**The volume per atom of crystals of space group P3m1 that contain ruthenium: locating a target value**

Exercise: which of 16 crystals of space group P3m1 that contain ruthenium has a volume per atom of 13.51 Å³, within 0.20 Å³? The volume per atom is calculated with PBEsol in VASP, one candidate at a time. For every candidate we already know the mean atomic mass. The table gives it.

| candidate | mean atomic mass (u) |
|---|---|
| CoIrRuSi6 | 57.9 |
| CoCuRu | 74.5 |
| Nb4VRuN6 | 50.6 |
| AgRhRu2 | 103.2 |
| Ru2MoCN2 | 56.4 |
| Co6Cu5Ru3 | 69.6 |
| CuAg2Ru | 95.1 |
| Al6CoRu3 | 52.4 |
| Co2RhRu | 80.5 |
| Al4Ni3Cu2Ru | 51.2 |
| AgPt2Ru | 149.8 |
| Al3CoNiRu | 49.9 |
| TiRuMo2N4 | 49.6 |
| Ni6Ru2Si3Ge | 59.3 |
| Mn3PtRu2Sb3 | 103.0 |
| AgPtRu2 | 126.3 |

What do earlier results tell us? For crystals of space group P3m1 that contain ruthenium, the volume per atom is mostly larger when the mean atomic mass is higher. We pick candidates with this in mind. Start with Al6CoRu3. Its volume per atom is 14.80 Å³. Too high. We move to a lower mean atomic mass and choose TiRuMo2N4 (49.6 u). This gives 9.69 Å³. This is too low. So we pick a crystal with a higher mean atomic mass: Al4Ni3Cu2Ru, with 51.2 u. It gives 13.46 Å³. This matches the target of 13.51 Å³, so this crystal is the answer.